## Which biaxial strain in the (0001) plane gives Ga2TeSe (P3m1) the wanted band gap

The goal is the biaxial strain in the (0001) plane that brings the band gap of Ga2TeSe (P3m1) to 1.118 eV, with a tolerance of 0.030 eV. The runs use r2SCAN+D3(BJ) in GPAW. Only the settings -1.6, -0.8, 0, +0.8 and +1.6 % are available for runs.

The first run, at 0 %, gives 0.791 eV.
To find the direction after a result below the target, we run at +1.6 % and obtain 0.529 eV.
A linear estimate from the last two runs puts the target near -2.00 %. We run at -1.6 %, the closest available setting, and obtain 1.122 eV.
This value falls within the tolerance, and the search concludes.